In this exercise, we look for the biaxial strain in the (0001) plane at which Al4Te2SeS (P3m1) has a density of 3.739 g/cm³, to within 0.008 g/cm³. The calculations use PET-OMat-S+D3(BJ) in UPET 0.3.1. The available runs cover -1.6, -0.8, 0, +0.8 and +1.6 %, and no other settings.

We start at 0 % and get 3.713 g/cm³.

So far the value is too low. Since stretching a crystal usually lowers its density, the next run uses -1.6 %, which gives 3.795 g/cm³.

Fitting a straight line through the last two runs gives about -0.51 % for the target. The next run is therefore at -0.8 %, the nearest available setting, and gives 3.754 g/cm³.

The search ends without a match. The target of 3.739 g/cm³ lies between the results for -0.8 % and 0 %, which are neighbours among the available settings, and both miss the tolerance. Of the two, -0.8 % comes closest with 3.754 g/cm³. Drawing a straight line between them puts the target at about -0.51 %.